Finding the share of P replaced by N that gives ZrP (rock salt) a target Young's modulus

The aim is to find the share of P replaced by N that brings the Young's modulus of ZrP (rock salt) to 358 GPa, within 10 GPa. Each run is a PBEsol calculation in VASP. For reference, the available settings are 25, 50, 75 and 100 %, and no others.

The first run, at 50 %, gives 264 GPa.

The first value falls short of the target. A second run at 100 % shows the direction of change and gives 396 GPa.

A linear estimate based on the two most recent runs points to about 86 %. Running at the nearest setting, 75 %, gives 327 GPa.

No setting meets the target of 358 GPa. The neighbouring settings 75 % and 100 % give results on either side of it, and both fall outside the tolerance. Of these, 75 % comes closest at 327 GPa. Interpolating linearly, the target would be reached at about 86 %.